Na3SbO4 (P-43n): setting the mean nearest-neighbour distance by biaxial strain in the (111) plane

At what biaxial strain in the (111) plane does the mean nearest-neighbour distance of Na3SbO4 (P-43n) reach 2.0908 Å, within 0.0008 Å? Calculations with PET-OMat-S in UPET answer this. Each run must use one of the listed settings. These are -2, -1, 0, +1 and +2 %.

We start at 0 %. The result is 2.0883 Å. Our value is too low. Because stretching a crystal usually moves its atoms apart, the search moves toward +1 %. That run gives 2.0894 Å.

The linear estimate from the last two runs is +2.3 %. Nearest to that is +2 %, which gives 2.0934 Å. At this point the search stops. Neither +1 % nor +2 % is within the tolerance, although 2.0908 Å lies between their results. The two are neighbours. Closest is +1 %, with 2.0894 Å. Interpolating linearly gives about +1.4 % for the target.